**Screening of films that contain tellurium by electron affinity**

One candidate at a time, PBEsol calculations in VASP 6.6.1 are used to find which of 14 films that contain tellurium reaches an electron affinity of 3.89 eV, to within 0.04 eV.

The table below lists the band gap for each candidate, as obtained in earlier calculations.

```
candidate,crystal structure,film,band gap (eV)
Cd3Hg2Te5(100),I-4m2,6.9 Å,1.044
Mg6Te5Se(10-10),P-3m1,3.6 Å,0.413
Zn2CdHg3Te6(010),Cm,6.7 Å,1.602
AgAuTe(100),Cmcm,8.8 Å,0.563
NaBiTe2(11-20),R3m,5.2 Å,1.027
TeO2(001),P4_12_12,5.6 Å,1.051
AlInTeC(11-20),R3m,3.6 Å,0.920
Cd2Hg2Te3Se(11-20),P3m1,6.8 Å,1.330
NiPtTe2(11-20),R3m,3.9 Å,0.212
Cd5Te2SeS2(11-20),R3m,8.7 Å,1.371
CaPbTe2(11-20),–,"9 Å, Te at the surface",1.405
Mg3ZnCd2Te6(010),Cm,20.4 Å,1.616
MgHgTeSe(11-20),R3m,11.1 Å,0.998
LiSbTe2(10-10),P-3m1,7.4 Å,0.926
```

Earlier results for films that contain tellurium show that those with a larger band gap mostly have a smaller electron affinity. This trend, which holds for films that contain tellurium, was used to guide the choice.

The first candidate is AlInTeC(11-20). Its electron affinity comes out as 4.14 eV. Since the result is too high, TeO2(001) follows, its band gap being larger at 1.051 eV. It gives 4.87 eV. The result for TeO2(001) moved away from the target, against the rule of thumb. The band gap is therefore not all that counts. The search is continued. To bring the value down, Mg3ZnCd2Te6(010) is calculated (band gap 1.616 eV, larger): 3.89 eV. This matches the target within the tolerance, and the search ends with this crystal.